The aim is to find the biaxial strain in the (100) plane at which ZrGePb2O6 (Amm2) has a maximum zone-centre phonon frequency without LO shift of 713.77 cm⁻¹, to within 1.00 cm⁻¹. Each trial setting is calculated with PBEsol using VASP 6.6.1. Runs are available at -3.6, -2.4, -1.2 and 0 % and at no other settings.

A first calculation at 0 % returns 738.10 cm⁻¹. With the first run at a limit of the range and its value too high, the remaining choices all lie on one side. The run at −1.2 % yields 731.27 cm⁻¹. Drawing a straight line through the last two points puts the target near −4.3 %. We run the closest available setting, −3.6 %, and obtain 714.22 cm⁻¹. The result is close enough to the target of 713.77 cm⁻¹, and no further runs are needed.